Among 13 crystals of three elements, one is sought whose maximum zone-centre phonon frequency without LO shift is 741.2 cm⁻¹ within 10.0 cm⁻¹. Calculations with SevenNet-l3i5 in SevenNet are run on one candidate after another.

For guidance, here is the known mean atomic mass of each candidate.

| candidate | structure | mean atomic mass (u) |
|---|---|---|
| Sr2Cd5Cu5 | P-6m2 | 87.9 |
| CaAg2P2 | I4/mmm | 63.6 |
| Mo4SeS7 | R3m | 57.3 |
| Al4CuRu | I422 | 45.4 |
| CoNi2W | F-43m | 90.0 |
| Si2Ge3Sn | Pmn2_1 | 65.5 |
| Ge2SnPb | R3m | 117.8 |
| YAlO3 | P3m1 | 32.8 |
| TiAgS2 | R3m | 55.0 |
| PtRuW2 | Pmm2 | 166.0 |
| AlCo3C | Pm-3m | 43.2 |
| CdNi2Si | P6_3/mmc | 64.5 |
| Hf3Co2Ge3 | Cmcm | 108.9 |

We can use a trend seen before in crystals of three elements: a higher mean atomic mass mostly comes with a lower maximum zone-centre phonon frequency without LO shift. It points to the next candidate. The first candidate is Sr2Cd5Cu5. Its maximum zone-centre phonon frequency without LO shift comes out at 208.1 cm⁻¹. The value falls short, so we pick YAlO3, with a lower mean atomic mass of 32.8 u. Its result is 743.6 cm⁻¹. That fits the target of 741.2 cm⁻¹. The crystal is found after two runs.